The question is which of 12 crystals that contain platinum has a density of 13.07 g/cm³, within 0.30 g/cm³. I calculate the density for one candidate at a time with LDA in VASP.

The mean atomic mass is already known for each candidate:

```
candidate,mean atomic mass (u)
PtPb4 (Ccce),204.78
PtRh (R-3m),149.00
PtSn2 (fluorite),144.17
FeNi3Pt4 (P-4m2),126.53
Fe3CoNiPt (P3m1),80.04
Pt5Rh3 (I4/mmm),160.52
PdPtTe2 (R3m),139.18
Pd3Pt (I4/mmm),128.59
Mg2PtSi (P6_3/mmc),67.94
Fe2NiPdPt2 (Cm),111.16
ZrPt2Si3 (Pmc2_1),94.27
PtSi (Pmma),111.58
```

Guide for the search: among crystals that contain platinum, earlier results show that a higher mean atomic mass mostly comes with a higher density.

1. My first calculation is for Pt5Rh3. It gives 18.73 g/cm³.
2. Since the result exceeds the target, I choose ZrPt2Si3, with a lower mean atomic mass of 94.27 u. It yields 9.91 g/cm³.
3. Drawing a straight line through the last two results gives a mean atomic mass of about 118.01 u for the target. Of those left, PtSi is closest, at 111.58 u. The result is 13.08 g/cm³.

The result is close enough to 13.07 g/cm³, so this crystal is my answer.